At which biaxial strain in the (0001) plane does the in-plane stress of ZrReMo2S8 (P3m1) reach 3.1 GPa, to within 0.5 GPa? Calculations with PBE+D3(BJ) in GPAW 26.7.0 can answer that. The calculations can only be run at a fixed set of settings: -2.4, -1.2, +1.2 and +2.4 %.

To begin with, a calculation at −1.2 % yields −2.7 GPa. It is well established that more stretching needs more tensile stress. Given that the current value is too low, +1.2 % is the natural next choice, and it yields 2.8 GPa. That is within the tolerance, so the search ends after two runs.